# Mg4I5Br3 (single layer): finding the biaxial strain in its plane that gives a target ionisation energy

To find the biaxial strain in its plane at which Mg4I5Br3 (single layer) has an ionisation energy of 6.77 eV, within 0.01 eV, a series of PBEsol calculations was run in GPAW 26.7.0. Structural relaxation was carried out in advance with PBE, and the values were calculated for those structures. Runs can be performed at 0, +1.5, +3 and +4.5 %, and at no settings in between.

The search begins at 0 %, with a result of 6.66 eV. The opening run sat at one end of the available settings, and the value it produced was too low. The remaining candidates all lie on one side, so +1.5 % comes next. Its result is 6.77 eV. That value is close enough to the target of 6.77 eV, and no further runs are needed.